Adjusting pressure to reach a set density in La2MgTiO6 (P2_1/c)

The question was which pressure gave La2MgTiO6 (P2_1/c) a density of 5.91 g/cm³, within 0.02 g/cm³. It was answered with calculations using CHGNet 0.3.0 in the chgnet package. The set of settings at which runs could be made was restricted to 0, 3, 6, 9 and 12 GPa.

Starting at 9 GPa, the calculated value was 6.27 g/cm³.

The run left the value too high. As pressure raises the density, the setting was moved to 3 GPa, and the result was 6.04 g/cm³.

Following a straight line through the last two points, the target was expected at about -0.4 GPa. The next run, at 0 GPa, gave 5.92 g/cm³.

This value was accepted as within the tolerance, which ended the search.